Here I determine, with PBE+D3(BJ) calculations in VASP 6.6.1, the pressure at which AlB3N4 (Imm2) has a density of 2.32 g/cm³ within 0.02 g/cm³. I could only run the calculations at 0, 2, 4 and 6 GPa.

The run at 6 GPa comes first and gives 2.64 g/cm³. The value so far is too high. Since pressure raises the density, I moved to 4 GPa, which gave 2.56 g/cm³. The direction was right, the step too small. At 2 GPa, further on, I get 2.47 g/cm³. A linear estimate from the last two runs puts the target near −1.3 GPa, so I run at 0 GPa, the closest available setting. It gives 2.33 g/cm³. This is within the tolerance, so I stopped after four runs.